Task: which of 11 crystals of space group F-43m has a density of 6.5 g/cm³, within 0.3 g/cm³? We calculate the density with SevenNet-l3i5 in SevenNet, one candidate at a time. Each candidate has a known mean atomic mass. You find it in the following table.

| candidate | mean atomic mass (u) |
|---|---|
| BaSrDyTaO6 | 66.44 |
| Fe2RuSn | 82.87 |
| BaNaLaTeO6 | 52.28 |
| ZrMnIrSi | 91.62 |
| SiPbO4 | 49.88 |
| BaSrZrHfO6 | 59.07 |
| Al2AsP | 39.96 |
| ZrAlIr4 | 147.85 |
| TaCo4Mo | 85.44 |
| Mn2CoSi | 49.22 |
| Al6GaBP8 | 30.64 |

Among crystals of space group F-43m, the density is mostly higher where the mean atomic mass is higher. This is known from earlier results. We choose candidates with it in mind. We start with Fe2RuSn. Its density comes out as 9.4 g/cm³. Too high. We move to a lower mean atomic mass and choose BaSrZrHfO6, whose mean atomic mass is 59.07 u. The result is 6.6 g/cm³. This matches the target of 6.5 g/cm³. The search ends here.